We seek the biaxial strain in the (111) plane at which YCo2 (cubic Laves) has a net spin moment per atom of 0.581 μB, to within 0.004 μB, and determine it with PBEsol calculations in VASP 6.6.1. Calculations are available only at the following settings: -1.6, -0.8, 0, +0.8 and +1.6 %.

The first run, at 0 %, gives 0.551 μB. Too low, then. To learn which way the value moves, a second run is made at -1.6 %, yielding 0.492 μB. The last two runs, joined by a straight line, point to roughly +0.81 %. At +0.8 %, the nearest available setting, the result is 0.567 μB. A straight line through the last two points meets the target at about +1.25 %. The nearest available setting, +1.6 %, yields 0.581 μB. With this result inside the tolerance, the search is complete. It took four runs.